At which pressure does the minimum direct gap of H5C9SClO (P-1) reach 1.291 eV, within 0.005 eV? Calculations with r2SCAN+D3(BJ) in the unnamed plane-wave code answer this. Calculations can be run at 0, 1, 2, 3 and 4 GPa and at no other settings.

Run 1 at 0 GPa: 1.434 eV. The first run used an end of the available range and gave a value above the target. Only settings on one side remain, so 2 GPa is run next. It gives 1.340 eV. Drawing a straight line through the last two runs puts the target at about 3.0 GPa. The run at 3 GPa, nearest to it, gives 1.289 eV. That is close enough to 1.291 eV, and no further runs are made.